## Pressure required for a target lattice parameter c in Si6Ge5C (P3m1)

We want to find the pressure that brings the lattice parameter c of Si6Ge5C (P3m1) to 18.95 Å, within 0.02 Å. The lattice parameter c is calculated with GFN1-xTB, using tblite 0.8.0. The available settings are limited to 0, 2, 4 and 6 GPa, and no runs are possible between or beyond them.

Starting at 6 GPa, the calculation gives 18.75 Å. So far the result is too low. It is known that pressure usually shortens the lattice parameters, and this points to 4 GPa as the next setting. That run gives 18.84 Å. The straight line through the last two points crosses the target at about 1.6 GPa. Running at 2 GPa, the closest available setting, gives 18.95 Å. At 2 GPa, the result is 18.95 Å, which meets the target. The search took three runs.